The question is at which share of In replaced by Al the density of InAs (zinc blende) reaches 4.300 g/cm³, within 0.090 g/cm³. I answered it with PBE calculations in GPAW 26.7.0. Only 0, 25, 50, 75 and 100 % are available as settings for the runs, so intermediate values can't be checked directly.

Starting at 100 %, the result is 3.587 g/cm³. That first value was too low, and because it came from the setting at the edge of the range, there's just one direction left to try. 50 % came next and gave 4.609 g/cm³. A straight line through the last two runs hits the target at about 65 %. The nearest setting available is 75 %, which gives 4.134 g/cm³. That's where the search stops, with no setting inside the tolerance. The target, 4.300 g/cm³, lies between what 50 % and 75 % give, and those two are neighbours. 75 % is the closer of the pair at 4.134 g/cm³, and linear interpolation puts the crossing near 66 %.